Target volume per atom for Sc3AlInN5 (Imm2) through adjustment of the biaxial strain in the (001) plane

The question here is at which biaxial strain in the (001) plane the volume per atom of Sc3AlInN5 (Imm2) reaches 11.37 Å³, within 0.03 Å³. We answer it with PET-OMat-S calculations in UPET. We can run the calculation at -1.5, -0.75, 0, +0.75 and +1.5 %, and at no other setting.

The first run, at 0 %, gives 11.26 Å³.

The result so far is too low, and stretching a crystal usually gives it more volume. On that basis the search continues with +0.75 %, which returns 11.39 Å³.

The result lies within the tolerance, which completes the search after two runs.